**Selecting from crystals that contain oxygen by their densities**

Calculations with PBEsol, carried out in VASP for one candidate after another, are used to find which of 12 crystals that contain oxygen has a density of 9.517 g/cm³ within 0.200 g/cm³. For every candidate the mean atomic mass is known in advance. The values are given below.

```
candidate      structure  mean atomic mass (u)
Hf2SnPbO6           Amm2                 77.89
Si2Bi2O7           Fd-3m                 53.28
GaBiO3               R-3                 65.34
ZrTi3O8               P2                 30.23
Ba2HfNbO6         P4/mmm                 64.21
Zn3AuSbO6           R-3c                 55.53
Hf2N2O                Cm                 80.20
InWO4               Cmmm                 60.44
YTaO4               Cmmm                 55.64
NaCuO             I4/mmm                 34.18
Li4Ti2SiGeO10      P-4m2                 21.34
Ba4HfNb2SnO12     P4/mmm                 61.22
```

Previous results for crystals that contain oxygen indicate that a higher mean atomic mass mostly comes with a higher density. Candidates are chosen with this in mind.

For Li4Ti2SiGeO10, the first candidate, the calculation gives 3.406 g/cm³.

Below the target as it is, this result calls for a crystal with a higher mean atomic mass. The choice falls on GaBiO3, with 65.34 u, which gives 7.534 g/cm³.

The result lies below the target. The next candidate therefore has a higher mean atomic mass, namely Hf2N2O at 80.20 u, and gives 11.459 g/cm³.

The linear estimate from the last two results is a mean atomic mass of about 72.85 u. Closest to this among those left is Hf2SnPbO6 at 77.89 u, giving 9.391 g/cm³.

Since this falls within the tolerance, the search is complete and this crystal is the answer.